For AlBN2 (P-6m2), the pressure is sought at which the band gap equals 2.09 eV to within 0.01 eV. The runs use PBE+D3(BJ) in GPAW 26.7.0. Calculations can be done at 0, 0.5, 1, 1.5 and 2 GPa and at no other setting.

A first calculation at 0 GPa yields 2.25 eV.
A value that is too high at the outermost setting leaves a single direction open. The search therefore continues with 1 GPa and obtains 2.14 eV.
A straight line through the last two runs reaches the target at about 1.45 GPa. The nearest setting available is 1.5 GPa, which gives 2.09 eV.
The result lies close enough to 2.09 eV, so the search stops after three runs.